Among 13 crystals of space group R-3m, I look for one whose density is 7.904 g/cm³ within 0.200 g/cm³. Each candidate gets its own PBEsol calculation in the unnamed plane-wave code. I start from the known mean atomic mass of the candidates, listed here.

| candidate | mean atomic mass (u) |
|---|---|
| In4Te3 | 120.30 |
| NbCuN2 | 46.12 |
| GePb4 | 180.29 |
| Ni3Sn2S2 | 68.23 |
| Sc3N2 | 32.58 |
| Li4NbZn3O8 | 27.80 |
| Na4HgSb2 | 76.58 |
| Mn2SeS | 55.23 |
| In2Ni3S2 | 67.12 |
| AgGaS2 | 60.43 |
| AlAg | 67.43 |
| Zr3C2 | 59.54 |
| Zr2W3N5 | 80.40 |

Earlier results for crystals of space group R-3m show that those with a higher mean atomic mass mostly have a higher density. I use this to choose the next candidate.

The first candidate is Mn2SeS, with a density of 5.630 g/cm³.

Since this falls short, the next candidate should have a higher mean atomic mass. I choose Na4HgSb2, at 76.58 u, and get 3.827 g/cm³.

The rule of thumb fails for Na4HgSb2: its result is further from the target. So the mean atomic mass does not settle it, and I keep searching. Since the last result was too low, a candidate with a higher mean atomic mass was taken. For In4Te3 (120.30 u), 6.770 g/cm³ was obtained.

Too low, so I move to a higher mean atomic mass and pick GePb4 (180.29 u). The result is 8.032 g/cm³.

This is the crystal I was looking for, so the search ends here.